This section records a search for the pressure at which the maximum zone-centre phonon frequency without LO shift of Cs2SnCl6 (Fm-3m) equals 304.16 cm⁻¹ to within 2.00 cm⁻¹. All runs used PBEsol in VASP 6.6.1. Only the settings 0, 1.5, 3, 4.5 and 6 GPa are open to calculation here.

At 0 GPa, the first run gives 292.48 cm⁻¹.
The first run was at an extreme setting and gave a value that was too low. Only settings on one side of it remain, so I continued with 3 GPa, which gives 309.44 cm⁻¹.
A straight line through the last two runs reaches the target at about 2.1 GPa. The nearest setting available is 1.5 GPa, which gives 300.12 cm⁻¹.
Neither 1.5 GPa nor 3 GPa gives a result within the tolerance, although 304.16 cm⁻¹ lies between the two, and no setting lies between them. I report 1.5 GPa as the closest, at 300.12 cm⁻¹. A straight line through both results meets 304.16 cm⁻¹ at about 2.2 GPa.